## The strain along [0001] under uniaxial stress needed for a target minimum direct gap in BeO (wurtzite)

The question for this entry: at which strain along [0001] under uniaxial stress does the minimum direct gap of BeO (wurtzite) reach 7.42 eV, within 0.01 eV? We answer it with LDA calculations in FLEUR. The atomic positions and cell shapes used here were obtained earlier with PBEsol. Only -1.6, -0.8, 0, +0.8 and +1.6 % are available as settings for a run.

We start at 0 % and get 7.56 eV. Too high, but one point says nothing about the direction. A second run at −0.8 % gives 7.58 eV. We moved in the wrong direction. The next run is at +0.8 %, on the other side, and gives 7.51 eV.

Since the last step fell short, the next setting is +1.6 %, beyond it. It yields 7.41 eV. The result lies within the tolerance, and we stop the search at this point. Interpolation between our runs puts the exact value of 7.42 eV at roughly +1.520 %.